Our aim was to identify, among 9 crystals that contain bismuth, a crystal with an effective electron mass of 0.555 mₑ to within 0.020 mₑ. Each candidate's effective electron mass was calculated in turn with AM05 in SIESTA 5.4.2.

Previous calculations provide the minimum direct gap for all candidates, which are summarised in the table that follows.

| candidate | structure | minimum direct gap (eV) |
|---|---|---|
| KTiBiO4 | P4/nmm | 2.47 |
| Li2BiPO6 | R3 | 1.15 |
| ScAlBi2O6 | P-6m2 | 1.55 |
| Li2NbBiO6 | R3 | 1.29 |
| Ca3BiCl3 | Pm-3m | 1.82 |
| Li2BiSbO6 | R3 | 1.48 |
| Ca2NbBiO6 | Amm2 | 3.16 |
| Sr2NbBiO6 | Amm2 | 3.33 |
| NbSn2BiO6 | Amm2 | 2.21 |

Since earlier work on crystals that contain bismuth found that a larger minimum direct gap usually accompanies a larger effective electron mass, the candidates were chosen with this in mind.

We began with Li2NbBiO6 and obtained an effective electron mass of 0.631 mₑ.

The result was too high. We therefore chose a candidate with a smaller minimum direct gap, Li2BiPO6 with 1.15 eV, and obtained 0.535 mₑ.

The search therefore stopped with this crystal as the one being looked for.